Finding a wanted electron affinity among films that contain copper

Target: an electron affinity of 4.1 eV, within 0.1 eV. The candidates are 9 films that contain copper. Their electron affinity is calculated one by one with HSEsol in VASP 6.6.1. The structures used here come from an earlier relaxation with PBEsol. Earlier calculations give the band gap of each candidate. The table lists them.

```
candidate,crystal structure,film,band gap (eV)
Cu2O(111),Pn-3m,4.9 Å,2.0
LuCuS2(11-20),P3m1,7.6 Å,2.7
YCuSO(11-20),R3m,11.4 Å,2.6
CuScO2(11-20),–,"10 Å, Sc at the surface",3.6
LuCuIN(11-20),P3m1,3.7 Å,2.8
ScCuS2(11-20),P3m1,9.3 Å,2.0
AlGaCu2O4(001),Pnnm,4.4 Å,2.3
YSc2Cu3O6(11-20),–,"10 Å, Y at the surface",2.9
LiCuBr2(100),Pmn2_1,8.0 Å,3.7
```

Among films that contain copper, a larger band gap mostly goes with a smaller electron affinity. Earlier results show this. The choice of candidate follows from it.

A first calculation for CuScO2(11-20) gives 1.4 eV.

The result is too low. Next comes Cu2O(111), with a smaller band gap of 2.0 eV. Its value is 4.1 eV.

This crystal is the one sought. The search ends.